Among 12 crystals of space group I4/m, we want one whose volume per atom is 13.50 Å³, within 0.20 Å³. The volume per atom comes from PBE calculations in VASP, one crystal at a time. We already know the mean atomic mass of all candidates. The table gives it.

\begin{tabular}{lr}
\hline
candidate & mean atomic mass (u) \\
\hline
Ba2CaTeO6 & 54 \\
NbMn4Ni4As4 & 65 \\
Er4MnSb2 & 138 \\
Ti4O5 & 30 \\
Mg2HfSnO6 & 44 \\
Ca2HfSnO6 & 47 \\
Nb5Ni4P4 & 63 \\
MgZn2WO6 & 43 \\
Sr2HfPbO6 & 66 \\
NiWPb2O6 & 75 \\
Sr2HfSnO6 & 57 \\
VAu4 & 168 \\
\hline
\end{tabular}

This rule holds for crystals of space group I4/m in earlier results: if the mean atomic mass is higher, the volume per atom is mostly larger too. It guides the search.

First we calculate MgZn2WO6. Its volume per atom is 11.26 Å³.

This falls short. We try NbMn4Ni4As4, with a higher mean atomic mass of 65 u. It gives 13.80 Å³.

A straight line through the last two results puts the target at a mean atomic mass of about 62 u. Of the crystals left, Nb5Ni4P4 comes nearest, with 63 u. It gives 13.57 Å³.

This matches the target of 13.50 Å³. The search ends here.